The task is to find the biaxial strain in the (110) plane that gives Ba2TiSnO6 (P4/mmm) a volume per atom of 13.081 Å³ within 0.030 Å³. Each run is a rigid-ion Morse calculation in LAMMPS 22 Jul 2025. Calculations can only be done at -3, -2, -1 and 0 %.

The first run is at 0 % and gives 13.441 Å³.

So far the value is too high. The next setting follows from the fact that stretching a crystal usually gives it more volume, which points to −2 %. Its result is 13.082 Å³.

That meets the target within the tolerance, and the search ends there.